The aim is an electron affinity of 5.75 eV, within 0.08 eV, among 12 films that contain zinc. Each candidate gets its own PBEsol calculation in Quantum ESPRESSO 7.5.

Earlier calculations already give the band gap of every candidate, listed below.

```json
[
  {"candidate": "MgZn2CdS4(11-20)", "crystal structure": "P3m1", "film": "5.9 Å", "band gap (eV)": 2.6},
  {"candidate": "La2ZnNiO6(11-20)", "crystal structure": "R-3", "film": "8.2 Å", "band gap (eV)": 0.5},
  {"candidate": "ZnSn2O5(001)", "crystal structure": "Cmcm", "film": "10.3 Å", "band gap (eV)": 0.8},
  {"candidate": "Zn2Cd3Se2S3(11-20)", "crystal structure": "R3m", "film": "6.1 Å", "band gap (eV)": 1.8},
  {"candidate": "Mg5Zn3Hg2O10(11-20)", "crystal structure": "–", "film": "8 Å, Hg at the surface", "band gap (eV)": 1.7},
  {"candidate": "Sr2ZnWO6(010)", "crystal structure": "P2_1/c", "film": "11.2 Å", "band gap (eV)": 2.3},
  {"candidate": "ZnAlAsSe(11-20)", "crystal structure": "R3m", "film": "6.0 Å", "band gap (eV)": 1.0},
  {"candidate": "Mg2ZnCdO4(110)", "crystal structure": "P4mm", "film": "8.8 Å", "band gap (eV)": 1.2},
  {"candidate": "Zn3CdHgSe5(100)", "crystal structure": "Imm2", "film": "4.1 Å", "band gap (eV)": 1.7},
  {"candidate": "Zn3W3S4O8(001)", "crystal structure": "–", "film": "7 Å, S at the surface", "band gap (eV)": 1.9},
  {"candidate": "ZnSe(10-10)", "crystal structure": "wurtzite", "film": "10.4 Å", "band gap (eV)": 1.7},
  {"candidate": "Mg2ZnHgSe4(010)", "crystal structure": "Cm", "film": "10.5 Å", "band gap (eV)": 1.6}
]
```

Previous data on films that contain zinc link a larger band gap to a smaller electron affinity in most cases, and that steers which candidate comes next. Mg2ZnCdO4(110) is calculated first and gives 3.61 eV. Too low. Next is ZnSn2O5(001), which has a smaller band gap (0.8 eV), giving 5.80 eV. That matches the target within tolerance, and the search ends with this crystal.